Calculations with LDA, run in ABINIT, were set up to find the biaxial strain in the (001) plane at which the band gap of Al2GaInO6 (Cm) reached 2.75 eV, give or take 0.01 eV. Only a fixed set of settings was available for the simulations: -1, -0.5, 0, +0.5 and +1 %.

The initial run was made at 0 % and gave 2.72 eV. Since the result fell short and a single run said nothing about the direction, −1 % was tried next. It gave 2.78 eV. A straight line through the last two runs reached the target at about −0.50 %. The nearest available setting was −0.5 %, which gave 2.75 eV. This result fell within the tolerance, so no further runs were needed. In all, the search took three runs.